At which thickness of a film with (10-10) faces does the electron affinity of LiGaPb2O6 (P-31m) reach 6.3 eV, within 0.1 eV? PBEsol calculations in VASP are used to find out. Runs are restricted to 4.7, 9.3, 14 and 18.7 Å, with no intermediate settings possible.

At 9.3 Å, the first calculation yields 5.8 eV. The result falls short of the target. A run at 4.7 Å shows which way to move, giving 5.7 eV. The change was in the wrong direction. A run at 14 Å, on the opposite side, yields 6.1 eV. The last step did not go far enough. Continuing in the same direction to 18.7 Å yields 6.3 eV. With the result this close to 6.3 eV, within the tolerance, no further runs are needed. The search took four runs.